Among 17 crystals that contain magnesium, one is sought whose minimum direct gap lies within 0.10 eV of 6.92 eV. Each candidate is calculated in turn with PBE+D3 in CP2K 2026.2.

The table below lists the formation energy of each candidate, taken from earlier calculations.

```
candidate,formation energy (eV/atom)
Ba3Mg2CdB3O9F3 (R3),-2.797
Mg4SiSnO8 (F-43m),-2.457
MgCd2Te3 (I-4m2),-0.554
Mg3P2 (Pn-3m),-0.385
MgCd2Se3 (I-4m2),-0.813
MgZnTe2 (Cm),-0.671
Ba3CaMg2B3O9F3 (R3),-2.988
MgZnBr4 (Cmmm),-1.253
CaMgCl4 (C2/m),-2.201
MgGa2N2 (R-3m),-0.567
MgSiAs2 (I-42d),-0.338
MgGeN2 (Pna2_1),-0.619
MgS (rock salt),-1.541
MgZnCl4 (Cmmm),-1.504
MgZnCl4 (C2/m),-1.559
MgZnF4 (Cmmm),-2.883
MgF2 (fluorite),-3.413
```

Among crystals that contain magnesium, earlier calculations indicate that a higher formation energy usually goes with a smaller minimum direct gap, and the search is guided accordingly. First to be calculated is Ba3Mg2CdB3O9F3, with 3.63 eV. Too low. Moving to a lower formation energy, the search takes MgF2, whose formation energy is -3.413 eV/atom, and obtains 6.89 eV. That identifies the crystal in question, and the search stops here.